Log: screening crystals that contain zinc by effective hole mass

Target: an effective hole mass of 0.173 mₑ, within 0.040 mₑ, among 9 crystals that contain zinc. Calculations are WC in SIESTA, one candidate per run. The band gap for every candidate is known from previous runs. Here they are:

```
candidate,structure,band gap (eV)
ScZn2Al3O8,R-3m,3.66
VZn3N3,P6_3/mmc,0.53
Zn3MoN4,P2_1,0.36
MgZn2CdTe3Se,Pm,1.01
ZnPbSeS,R3m,0.39
Ba2ZnB2O6,R-3m,3.73
HfZn2SiO6,R3,3.51
MgZn2CdO4,I-42m,0.90
ZnCd2HgS4,P1,0.99
```

From what I have seen before for crystals that contain zinc, the band gap and the effective hole mass tend to rise together. I pick candidates on that basis.

Starting with ScZn2Al3O8, I get an effective hole mass of 1.348 mₑ. To bring the value down I chose MgZn2CdTe3Se, whose band gap of 1.01 eV is smaller. Its result is 0.479 mₑ. Above target. Next candidate: VZn3N3, band gap 0.53 eV, which is smaller. It gives 0.165 mₑ. Close enough to 0.173 mₑ. This is the one.